For Ti3NbSi2Ge2 (Pmmm), the aim is to find the strain along [001] under uniaxial stress at which the volume per atom comes to 15.533 Å³ within 0.005 Å³. Calculations with r2SCAN, carried out in GPAW 26.7.0, settle the matter. The search is confined to the settings -2, -1, 0, +1 and +2 %, since these are the only ones at which a run can be made.

Starting at 0 %, one obtains 15.557 Å³. It is known that stretching a crystal usually gives it more volume. With the current value too high, this fixes the side on which the search must continue, and the run with -2 % returned 15.511 Å³. Taking the last two results as lying on a straight line gives an estimate of about -1.0 % for the target. The closest setting available is -1 %, where the calculation gives 15.530 Å³. The result falls within the tolerance of the target, and the search is complete after three runs.